**Finding the pressure that gives H3C8NOF2 (P2_1/c) a set volume per atom**

Task: find the pressure at which H3C8NOF2 (P2_1/c) has a volume per atom of 8.611 Å³ ± 0.090 Å³, using r2SCAN+D3(BJ) in the unnamed code. Only 0, 2, 4 and 6 GPa are available as settings for the runs.

The first run, at 6 GPa, gives 8.306 Å³. The current result is too low. Because pressure lowers the volume per atom, the step goes to 2 GPa. It gives 9.131 Å³.

A straight line through the last two results points to roughly 4.5 GPa. We take 4 GPa, the nearest setting available, and get 8.657 Å³. That meets the target 8.611 Å³ within the tolerance. Search complete after three runs.